A target film height of 6.72 Å for SbAsTe2S (single layer), within 0.01 Å, is approached by varying the biaxial strain in its plane, with each run computed using LDA in GPAW. Only the settings 0, +0.8, +1.6 and +3.2 % were accessible to the calculations.

At +0.8 %, a value of 6.78 Å is obtained.
Since the value is too high and its dependence on the setting is not yet known, a run at +3.2 % is added, giving 6.61 Å.
The target is estimated at roughly +1.65 % by a straight line through the last two points. The calculation is performed at the nearest available setting, +1.6 %, giving 6.72 Å.
The tolerance is therefore satisfied, and the search was completed after three runs.